To find out which pressure gives Bi2O3 (P-3m1) a mean nearest-neighbour distance of 2.3678 Å, within 0.0010 Å, we carry out a series of PET-OMAD-S calculations in UPET. Calculations are available only at the following settings: 0, 1.5, 3 and 4.5 GPa.

We begin at 3 GPa and obtain 2.3591 Å.

With the result too low, we can rely on a simple physical fact: pressure usually brings the atoms closer together. The setting that this suggests next is 0 GPa, and it gives 2.3761 Å.

The last two runs, joined by a straight line, suggest about 1.5 GPa. We therefore try 1.5 GPa, the nearest available setting, which gives 2.3676 Å.

With that, the target is met within the tolerance, and the search ends.